Which of the crystals of space group P-6 that contain nitrogen meets a set elastic constant C13

The goal is an elastic constant C13 of 43.6 GPa, within 3.0 GPa, among 11 crystals of space group P-6 that contain nitrogen. Each candidate is calculated in turn, using PET-OMAD-S in UPET 0.3.1.

Below, each candidate is listed with its formation energy from earlier calculations.

| candidate | formation energy (eV/atom) |
|---|---|
| ZrTaN2 | -1.51 |
| Si3Pb3N8 | 0.03 |
| TiTaN2 | -1.49 |
| Ta2VN3 | -1.22 |
| Ta2NbN3 | -1.31 |
| Zr3Sn3N8 | -0.63 |
| V3B3N8 | -0.72 |
| Ta4NbVN6 | -1.27 |
| V3Ga3N8 | -0.59 |
| Ta2WN3 | -0.97 |
| Ti3Sn3N8 | -0.59 |

For crystals of space group P-6 that contain nitrogen, earlier results mostly pair a higher formation energy with a lower elastic constant C13. Candidates are picked with this in mind.

1. We start with Ta2WN3, which gives 192.3 GPa.
2. Too high. Moving to a higher formation energy, we try V3Ga3N8 (-0.59 eV/atom) and get 113.4 GPa.
3. Above target, so we choose a higher formation energy. Si3Pb3N8 (0.03 eV/atom) gives 42.5 GPa.

This crystal is the one sought, so the search ends after three runs.